Finding the biaxial strain in the (0001) plane at which NaCNO (R3m) reaches a target volume per atom

The task is to bring the volume per atom of NaCNO (R3m) to 14.95 Å³, within 0.04 Å³, by changing the biaxial strain in the (0001) plane. Each run is a WC calculation in GPAW 26.7.0. We can only run the calculation at -1.2, 0, +1.2 and +2.4 %. No other settings are available.

The first setting is 0 %. It gives 14.41 Å³. With the value too low, and knowing that stretching a crystal usually gives it more volume, we choose +2.4 %. This run gives 14.95 Å³. The value matches 14.95 Å³ within the tolerance, and no further run is needed.